# Selection by mean nearest-neighbour distance from crystals of space group Cmmm that contain fluorine

The task in this entry is to find, among 15 crystals of space group Cmmm that contain fluorine, one whose mean nearest-neighbour distance is 2.160 Å within 0.030 Å. Each candidate is calculated separately with SevenNet-0 in SevenNet 0.13.0.

I list the candidates with their mean atomic mass, which is known in advance.

| candidate | mean atomic mass (u) |
|---|---|
| Cs4HCl2F | 78 |
| CoPdF4 | 40 |
| InCuF4 | 42 |
| Na2YS2F | 36 |
| Nb3O7F | 37 |
| Mg3CdF8 | 28 |
| NiCuF4 | 33 |
| Na2YSe2F | 52 |
| K2AgF4 | 37 |
| CdCoF4 | 41 |
| MgCoF4 | 27 |
| Na2AgF4 | 33 |
| NiAgF4 | 40 |
| Cu2AgF4 | 44 |
| Na2CeTe2F | 77 |

For crystals of space group Cmmm that contain fluorine, earlier results show that a larger mean nearest-neighbour distance mostly comes with a higher mean atomic mass. This guides my choice among the candidates. For CdCoF4, the first candidate, the result is 2.094 Å. The result stays under the target, so the next candidate should have a higher mean atomic mass. For InCuF4, with 42 u, I get 2.143 Å. This is the crystal I was looking for.